## Searching crystals that contain carbon for a crystal with a given shear modulus

One candidate at a time, PBE calculations in the unnamed plane-wave code give the shear modulus of 12 crystals that contain carbon, until one reaches 85.8 GPa within 7.0 GPa.

For each candidate, the formation energy is already known from earlier calculations:

```
candidate  structure  formation energy (eV/atom)
HfTi5W2C8       C2/m                       −0.69
Fe4C           Pm-3m                        0.09
V2SiC         P4/mmm                        0.20
NbV3C4         Pm-3m                       −0.47
SiSnC2        P6_3mc                        0.41
AlW3C2      P6_3/mmc                        0.10
In2CS            R3m                        0.24
Ti2CN         P4/mmm                       −1.34
ScNbC2          R-3m                       −0.68
Si2Ge2PbC       P3m1                        0.34
WMoC           I-4m2                       −0.08
Zr8CN7          C2/m                       −1.65
```

Among crystals that contain carbon, a higher formation energy mostly goes with a lower shear modulus, according to earlier results. This guides the choice of candidates.

The search starts with ScNbC2, which gives 163.9 GPa. The result is too high, so the next candidate has a higher formation energy: AlW3C2, with 0.10 eV/atom. It gives 100.6 GPa. From the last two results, a linear estimate puts the target at about 0.28 eV/atom in formation energy. Among those left, In2CS is nearest at 0.24 eV/atom, and its result is 28.2 GPa. Too low. The next candidate, V2SiC, has a lower formation energy of 0.20 eV/atom and gives 89.0 GPa. The result is close enough to the target, and the search stops at this crystal.